**Strain along [100] under uniaxial stress needed for a chosen volume per atom in Zr2HfNbO8 (Pmm2)**

Which strain along [100] under uniaxial stress brings the volume per atom of Zr2HfNbO8 (Pmm2) to 10.70 Å³ within 0.01 Å³? Runs with PBEsol in Quantum ESPRESSO answer this. The search is limited to -3, -1.5, 0, +1.5 and +3 %. Runs at other settings are not possible.

At 0 %, the first run gives 10.80 Å³. The current value is too high, and stretching a crystal usually gives it more volume. We therefore try -1.5 % and get 10.75 Å³. A straight line through the last two runs reaches the target near -3.0 %. The closest available setting is -3 %, which gives 10.70 Å³. The value is close enough. The search ends after three runs.